**Screening crystals of space group P3m1 that contain carbon for a target minimum direct gap**

We are given 13 crystals of space group P3m1 that contain carbon and wish to find one whose minimum direct gap lies within 0.1 eV of 1.6 eV. The minimum direct gap is computed for a single candidate at a time, with HSE06@PBE in GPAW. It should be borne in mind that the atomic positions and cell shapes come from a prior relaxation with r2SCAN.

Each candidate's mean atomic mass is available in advance, and the values are set out below.

| candidate | mean atomic mass (u) |
|---|---|
| ZrSi3C4 | 27.94 |
| Si7GeC8 | 22.83 |
| SnC | 65.36 |
| ZrSi7C8 | 23.99 |
| Si7PbC8 | 31.24 |
| SiC5 | 14.69 |
| Si7SnC8 | 25.71 |
| Si5GeC6 | 23.76 |
| GeC | 42.32 |
| HfSi3C4 | 38.85 |
| Si3CO8 | 18.69 |
| SiC2 | 17.37 |
| Si5SnC6 | 27.60 |

We are guided by earlier results for crystals of space group P3m1 that contain carbon: within this group, a higher mean atomic mass mostly goes with a smaller minimum direct gap. Starting with Si5SnC6, the calculation gives 3.6 eV. That is too high, so we turn to a crystal with a higher mean atomic mass: GeC, whose mean atomic mass is 42.32 u. It gives 4.2 eV. The value for GeC lies further from the target than before. The mean atomic mass is evidently not all that counts, and we proceed. Since the value is too high, we choose SnC, with a higher mean atomic mass of 65.36 u, and obtain 1.6 eV. So this is the crystal we were seeking, and no further candidates need be examined.